The question addressed here is at which biaxial strain in the (0001) plane the band gap of AlGa5N6 (P31m) reaches 1.9 eV, within 0.1 eV, and it is answered by PBEsol calculations in VASP 6.6.1. Calculations are available only at 0, +1.5, +3 and +4.5 %, so the answer can be given only in terms of these settings.

At 0 %, the initial run produces 2.3 eV.

The opening run used a setting at the limit of the range, and its value turned out to be too high. This left only one side of the range open, so the search moved on to +3 %, where the value was 1.9 eV. This falls within the tolerance around the target of 1.9 eV, so the search closes after two runs.